Which of the single layers that contain chlorine has the wanted ionisation energy

Which of 12 single layers that contain chlorine has an ionisation energy of 9.4 eV, within 0.1 eV? We answer this by calculating the ionisation energy with HSE06@PBE in GPAW, one candidate after the other. All structures were first relaxed with r2SCAN+D3(BJ) and then used as they were.

The following table gives the band gap for each candidate, as obtained in earlier calculations.

```
candidate  band gap (eV)
MgCd2Cl6            5.55
AlCl3               7.10
Cd3Br4Cl2           4.60
YCl3                6.64
Mg3ICl5             6.15
ZnGeCl6             4.05
Zn3CdCl8            5.74
AgBiCl2O            2.58
Cd2I3Cl             3.13
CdCl2               5.33
AlClO               7.51
GaTeCl              3.19
```

For single layers that contain chlorine, earlier results suggest that the ionisation energy is mostly higher when the band gap is larger. The choice of candidates follows this trend.

1. For the first candidate, Zn3CdCl8, the calculation gives 8.7 eV.
2. Since the value is too low, we pick YCl3, whose band gap is larger at 6.64 eV. The calculation gives 9.4 eV.

This crystal therefore meets the target of 9.4 eV, and the search is complete after two runs.